The task is to find which of 12 crystals of space group R3m has a longitudinal speed of sound of 2.84 km/s, within 0.10 km/s. The longitudinal speed of sound is calculated one candidate at a time with MACE-MPA-0 in MACE.

What we did know from the start is the mean atomic mass of each crystal:

| candidate | mean atomic mass (u) |
|---|---|
| Al3InSb3As | 79 |
| Fe2Co2Pt | 85 |
| TaSi7C8 | 30 |
| GaInSbN | 80 |
| HfTiWC2 | 87 |
| In5As2P2N | 80 |
| CaPt3PbO8 | 74 |
| Ge2SnC | 69 |
| GeSnTeSe | 99 |
| BiSb7 | 133 |
| InBSb2 | 92 |
| Li2CdSi2Sn | 50 |

Among crystals of space group R3m, a higher mean atomic mass has mostly gone with a lower longitudinal speed of sound in earlier results. I used that to guide the choice. I started with HfTiWC2, which gives 5.56 km/s. That is too high, so the next candidate should have a higher mean atomic mass: BiSb7, with a mean atomic mass of 133 u. It gives 2.86 km/s. That is close enough to 2.84 km/s, so the search stops with this crystal.